For 9 crystals that contain scandium, the maximum zone-centre phonon frequency without LO shift is computed candidate by candidate with SevenNet-l3i5 in SevenNet until one reaches 810.3 cm⁻¹ within 10.0 cm⁻¹. Earlier calculations give the volume per atom of each candidate:

```
candidate   structure  volume per atom (Å³)
LuScAlBiO6         R3                 12.39
Sc2AlIn3N6         Pm                 11.89
Sc2GaAs2P       P-6m2                 24.78
ScV2BrN2        P-6m2                 13.85
Sc2CdSnO6       P-6m2                 13.61
ScGaInN3         P3m1                 11.60
NaScTi2O6       I-42m                 10.90
La2ScGaO6      P4/mmm                 12.75
ScAl2InO6        Imm2                 10.03
```

The selection is guided by earlier results for crystals that contain scandium: in these, the maximum zone-centre phonon frequency without LO shift mostly falls as the volume per atom rises.

Initial candidate: La2ScGaO6, with 719.1 cm⁻¹. The value falls short of the target. NaScTi2O6, whose volume per atom is smaller at 10.90 Å³, is calculated next. It gives 804.7 cm⁻¹. This crystal meets the criterion. The search ends after two runs.